# Finding the biaxial strain in the (001) plane that gives MoSiGe (I4mm) the wanted volume per atom

The question here is what biaxial strain in the (001) plane brings the volume per atom of MoSiGe (I4mm) to 14.41 Å³, to within 0.07 Å³. Calculations with PBEsol in VASP answer it. For this check, the available settings are -3, -1.5, 0, +1.5 and +3 %, so the answer has to come from one of those.

The first calculation, at 0 %, gives 14.06 Å³.
The value so far is too low. Since stretching a crystal usually gives it more volume, the next run goes to +1.5 %, which gives 14.40 Å³.
Close enough to the target of 14.41 Å³. Done after two runs.